Take 11 crystals that contain iridium. We look for a mean nearest-neighbour distance of 2.93 Å, with a tolerance of 0.01 Å. We calculate one crystal after another with vdW-DF-cx in SIESTA 5.4.2. For each candidate, the mean atomic mass is already known. Here it is:

```
candidate      structure  mean atomic mass (u)
NiIrMo6             Pm-3                   103
RhIr              P4/mmm                   148
Al3Cu3Ir2           C2/m                    82
IrRu             WC type                   147
Lu4Ag2AuIr          R-3m                   163
TiIrO4              Cmmm                    51
CaIr2        cubic Laves                   142
Al3Ir5              Cmmm                   130
InCuAgIr            Pmmm                   120
TiMnIr2Br12           C2                    90
HfIr3         Cu3Au type                   189
```

Here is a rule of thumb for crystals that contain iridium. When the mean atomic mass is higher, the mean nearest-neighbour distance is mostly larger, too. Earlier results support this, and we use it to choose. We calculate NiIrMo6 first and get 2.51 Å. The value is below the target. Next comes a crystal with a higher mean atomic mass: Lu4Ag2AuIr, at 163 u. Its result is 2.93 Å. That is close enough to the target. This crystal is the one, and it took two runs to find.